To identify a crystal with a formation energy of −0.320 eV/atom (tolerance 0.040 eV/atom) among 8 crystals that contain titanium, candidates were calculated sequentially with PBEsol in GPAW.

Values of volume per atom for each candidate, from earlier calculations, are listed below.

```
candidate,structure,volume per atom (Å³)
Ti2AlMo,Heusler,15.6
Ba2ZrTiO6,P4mm,13.7
Ti2TaVC4,C2/m,9.9
TiTaCN,R3m,10.2
Ti2Pt,Immm,16.2
Ti2TaC3,P-6m2,12.2
Ti6Nb2Si7Ge,Pmmm,14.7
TiH2,fluorite,7.0
```

For crystals that contain titanium, earlier results indicate that a larger volume per atom mostly goes with a higher formation energy. The next candidate is chosen on this basis.

First run: Ti6Nb2Si7Ge, with a formation energy of −0.542 eV/atom. Below target. Next is Ti2AlMo, with a larger volume per atom (15.6 Å³). Result: −0.311 eV/atom. The result matches the target, which identifies this crystal as the one sought and ends the search.